Calculations with UPET 0.3.1, using PET-OMat-S, are employed to determine the biaxial strain in the (0001) plane at which the strain normal to the plane of TiZn2 (P6_3/mmc) equals −0.945 % to within 0.200 %. Calculations are, however, available only at -3, -1.5, +1.5 and +3 %, so the answer must be drawn from these settings alone.

At +3 %, the calculation yields −1.899 %. It is known that a crystal that is stretched in a plane usually gets thinner across it. As the result obtained so far is too low, the search moves accordingly to −1.5 %, where the value is 0.977 %. A straight line through the last two runs reaches the target at about +1.5 %. The nearest available setting is +1.5 %, which gives −0.973 %. With −0.973 % at +1.5 %, the target of −0.945 % is met, after three runs.